The task is to find the strain along [010] under uniaxial stress that brings the volume per atom of HfTiO4 (Pc) to 11.08 Å³, within 0.01 Å³, using PBE in SIESTA 5.4.2. The runs available to us cover 0, +1.2, +2.4 and +3.6 %, and nothing in between.

The first run, at +2.4 %, gives 11.17 Å³. We are too high at this point. The physics helps here: stretching a crystal usually gives it more volume. So we move to 0 %, and that gives 11.08 Å³. Here the result is inside the tolerance, and the search is done after two runs.